The question is which of 15 films that contain zinc has an electron affinity of 3.798 eV, within 0.070 eV. I calculated the electron affinity with PBE+D3 in SIESTA, one candidate at a time. For each candidate, the band gap is already available from earlier calculations:

```
candidate          crystal structure                     film  band gap (eV)
ZnHg2Te3(010)                   Imm2                   13.8 Å          0.918
ZnTe(10-10)                        –  11 Å, Te at the surface          1.907
Mg2Zn3Te5(010)                   R3m                    8.7 Å          2.300
Zn5Se3S2(110)                      –   10 Å, S at the surface          1.945
Zn3Te2S(10-10)                     –   11 Å, S at the surface          1.629
MgZn3CdSe5(11-20)                R3m                    6.1 Å          2.224
ZnSe(110)                          –  10 Å, Se at the surface          1.919
MgZnSe2(11-20)                   R3m                    6.2 Å          2.432
ZnSnO3(100)                     C2/m                   19.0 Å          0.407
ZnCdTeSe(11-20)                  R3m                    8.6 Å          1.637
NaZnP(100)                    P4/nmm                   12.0 Å          0.863
Zn5Se3O2(110)                      –   10 Å, O at the surface          0.553
ZnO(10-10)                  wurtzite                    8.4 Å          1.237
Zn3Te2Se(10-10)                    –  11 Å, Se at the surface          1.792
MgZnTe2(11-20)                  P3m1                    6.6 Å          2.571
```

The earlier results for films that contain zinc point to a trend: a larger band gap mostly goes along with a smaller electron affinity. That's what guides the choice here.

I started with ZnO(10-10), which gives 4.681 eV. Too high. Moving to a larger band gap, the next candidate is Zn5Se3S2(110) (1.945 eV), which gives 3.777 eV. This one meets the target of 3.798 eV, so the search ends here after two runs.